The aim was to find which of 10 crystals of space group R-3m has a volume per atom of 11.40 Å³, within 0.50 Å³. Candidates were calculated one after another using LDA in VASP. For all candidates, the mean atomic mass is known in advance, as listed below.

| candidate | mean atomic mass (u) |
|---|---|
| NaWO2 | 60 |
| NaCrO2 | 27 |
| Hg5Te3Se2 | 154 |
| SrMgO2 | 36 |
| Nb6Zn7 | 78 |
| In2SbP | 96 |
| ZrHfO4 | 56 |
| NaMoO2 | 38 |
| NaErS2 | 64 |
| Fe3Rh | 68 |

For crystals of space group R-3m, earlier results indicate that the volume per atom is mostly larger where the mean atomic mass is higher. The choice of candidates follows this trend.

The first calculation, for Nb6Zn7, gave 14.74 Å³. To lower the result, the next candidate needed a lower mean atomic mass. ZrHfO4, with 56 u, gave 10.47 Å³. Drawing a straight line through the last two results gives a mean atomic mass of about 61 u for the target. We chose NaWO2, at 60 u, and obtained 10.00 Å³. For NaWO2, the result went in the wrong direction. The mean atomic mass alone therefore does not settle the outcome. To raise the result, the next candidate needed a higher mean atomic mass. Fe3Rh, with 68 u, gave 11.65 Å³. After four runs, Fe3Rh gave 11.65 Å³, which meets the target of 11.40 Å³.